Problem: find the pressure at which the lattice parameter a of ZrH2 (I4/mmm) reaches 3.50 Å within 0.01 Å. The lattice parameter a is calculated with r2SCAN in the unnamed code. Runs can be performed at 0, 4, 8 and 16 GPa, and at no other setting.

At 0 GPa the calculation yields 3.52 Å. Present result: too high. Relevant relation: pressure usually shortens the lattice parameters. Next setting: 8 GPa. Result at 8 GPa: 3.48 Å.

The linear estimate based on the last two runs is 4.0 GPa. At 4 GPa, the nearest setting available, the result is 3.50 Å. The tolerance is met, and no further runs are needed. The search took three runs.